We searched 9 films that contain antimony for an ionisation energy of 4.37 eV within 0.02 eV, running PBEsol in GPAW on one candidate at a time.

Values of mean nearest-neighbour distance for all candidates were already available from earlier calculations:

| candidate | crystal structure | film | mean nearest-neighbour distance (Å) |
|---|---|---|---|
| Ir2SbAsS2(001) | P2_1 | 17.7 Å | 2.373 |
| AlBSbAs(11-20) | R3m | 7.7 Å | 2.192 |
| BaCd2Sb2(10-11) | P-3m1 | 3.7 Å | 2.918 |
| In3SbAsP(100) | Imm2 | 4.4 Å | 2.571 |
| In2SbP(11-20) | R3m | 8.8 Å | 2.600 |
| Ga3SbAs2(100) | I-4m2 | 10.3 Å | 2.488 |
| Zn3SbP5(001) | – | 14 Å, Sb at the surface | 2.256 |
| BiSbTe2Se(010) | Cm | 8.5 Å | 2.760 |
| BiSb(11-20) | R3m | 11.1 Å | 2.908 |

We relied on a trend seen earlier for films that contain antimony, where those with a larger mean nearest-neighbour distance mostly had a lower ionisation energy. We started with In2SbP(11-20), which gave 4.87 eV. This was too high, so the next candidate had a larger mean nearest-neighbour distance: BaCd2Sb2(10-11), at 2.918 Å. It gave 3.97 eV. Following a straight line through the last two points to a mean nearest-neighbour distance of about 2.777 Å, we chose BiSbTe2Se(010) (2.760 Å). The result was 4.74 eV. A straight line through the last two results put the target at a mean nearest-neighbour distance of about 2.836 Å. Of those left, BiSb(11-20) came nearest, at 2.908 Å, and gave 4.38 eV. The target of 4.37 eV was met by BiSb(11-20), which gave 4.38 eV.